Th2CeO6 (Immm): volume per atom against strain along [001] under uniaxial stress

Which strain along [001] under uniaxial stress brings the volume per atom of Th2CeO6 (Immm) to 14.24 Å³? We accept results within 0.01 Å³. Each run is done with the unnamed code at the r2SCAN+D4 level. Only the settings -1.6, -0.8, 0, +0.8 and +1.6 % are available for runs.

The first run, at 0 %, gives 14.16 Å³. So far the result is too low. From physics, stretching a crystal usually gives it more volume. The next setting is chosen on the side this points to. +1.6 % gives 14.24 Å³. This matches 14.24 Å³ within the tolerance. No further runs are needed.